Target: a density of 9.141 g/cm³ for ZrTaNb4N6 (C2/m), within 0.010 g/cm³. The setting varied is pressure, and each run is carried out with PET-OMat-S in UPET. Only the settings 0, 2.5, 5 and 7.5 GPa are available for runs in this workflow.

The first run, at 0 GPa, gives 8.985 g/cm³. At this point the result is too low. It is known that pressure raises the density, so the search moves to 5 GPa, obtaining 9.144 g/cm³. As this falls within the tolerance, the search is complete after two runs. Interpolated between runs, the exact value of 9.141 g/cm³ corresponds to about 4.91 GPa.